Which of 9 crystals of space group Cm has a band gap of 1.380 eV, within 0.080 eV? To answer this, the band gap was calculated one candidate at a time using vdW-DF-cx in SIESTA. All calculations were done on structures that had previously been relaxed with r2SCAN.

The mean atomic mass of every candidate is already known and is listed in the table below.

| candidate | mean atomic mass (u) |
|---|---|
| Zr3Hf4TiO4 | 91.6 |
| Pb7Te3Se3S | 150.2 |
| Si4GeSn3 | 67.6 |
| HfTi5C3N3 | 41.3 |
| Hf2WMoO10 | 56.9 |
| YScC3N6 | 23.1 |
| Sc3AlIn2N6 | 39.6 |
| Ta3NbO5 | 79.5 |
| Al5InN6 | 27.8 |

The choice of candidates was guided by earlier results for crystals of space group Cm, which show that those with a higher mean atomic mass mostly have a smaller band gap.

Starting with Si4GeSn3, the band gap comes out as 0.000 eV. The value is below the target, so the search moves to a candidate with a lower mean atomic mass. This is Al5InN6, whose mean atomic mass is 27.8 u, and it gives 2.813 eV. From a linear estimate based on the last two results, the target lies at a mean atomic mass of about 48.1 u. I therefore chose HfTi5C3N3, the nearest remaining candidate with 41.3 u, which gives 0.000 eV. The last two results give a straight line that reaches the target at a mean atomic mass of roughly 34.7 u, and Sc3AlIn2N6, whose mean atomic mass of 39.6 u is nearest among those left, gives 1.394 eV. This is close enough to the target of 1.380 eV, so this crystal is the one that was sought, found after four runs.